Search over pressure for a chosen volume per atom of LiNbO3 (R-3c)

PET-OMAD-S calculations in UPET are used to find the pressure at which LiNbO3 (R-3c) has a volume per atom of 10.070 Å³, to within 0.050 Å³. Only the settings 0, 4, 8, 12 and 16 GPa are open for runs.

Run 1 at 0 GPa yields 10.585 Å³. So far the result is too high. Because pressure lowers the volume per atom, the search moves to 8 GPa. The result there is 10.078 Å³. This is within the tolerance, so the search ends.